Which of 9 crystals that contain niobium has a formation energy of −1.16 eV/atom, within 0.06 eV/atom? To answer this, we calculate the formation energy with RPA@r2SCAN in VASP, one candidate at a time. These calculations start from structures that had been relaxed with r2SCAN, not with the method used for the values themselves.

For each candidate we already know the mean atomic mass, as the following table shows.

| candidate | mean atomic mass (u) |
|---|---|
| ZrNb2CN2 (Imm2) | 53 |
| NbMo (Cmmm) | 94 |
| TaNbH2O6 (R3) | 37 |
| KNaNb2O6 (R3m) | 34 |
| NbMoN2 (P-6m2) | 54 |
| TaNbWC3 (P3m1) | 82 |
| NbInPt (half-Heusler) | 134 |
| NbS (rock salt) | 62 |
| HfNbMo2N4 (P3m1) | 65 |

Earlier results for crystals that contain niobium show that those with a higher mean atomic mass mostly have a higher formation energy, and this guides the choice of candidates.

For the first candidate, TaNbWC3, the formation energy is −0.40 eV/atom.

Too high. ZrNb2CN2, with a lower mean atomic mass of 53 u, comes next. It yields −1.17 eV/atom.

This crystal therefore meets the target, and the search stops after two runs.